The 12 crystals that contain iodine considered here are calculated one at a time with PBEsol in GPAW 26.7.0, until one gives a mean nearest-neighbour distance of 3.13 Å within 0.02 Å. For all candidates the mean atomic mass is available in advance:

```
candidate           mean atomic mass (u)
CsRbHfI6 (F-43m)                   128.7
K2SI3Br3 (R3m)                      81.2
Cs2GeI6 (Fm-3m)                    122.2
RbAuI3 (C2/m)                      132.6
K2AgI3 (P-3m1)                      94.5
Rb2SnI6 (Fm-3m)                    116.8
Fe2AsI (P-6m2)                      78.4
CsGeI2Cl (Pmmm)                     99.0
SrZrPI (R3m)                        84.2
K2WI3Br3 (R3m)                      98.0
NaCuICl (P4/mmm)                    62.2
Cs2SnPbIBr5 (Pmmm)                 111.8
```

Among crystals that contain iodine, a higher mean atomic mass has mostly gone with a larger mean nearest-neighbour distance in earlier results, and the choice is guided by this.

CsGeI2Cl is taken first. Its mean nearest-neighbour distance is 3.01 Å. With the result below the target, Cs2SnPbIBr5 follows, having a mean atomic mass of 111.8 u, which is higher. Its result is 3.13 Å. That result is within the tolerance, and this crystal is therefore the one sought.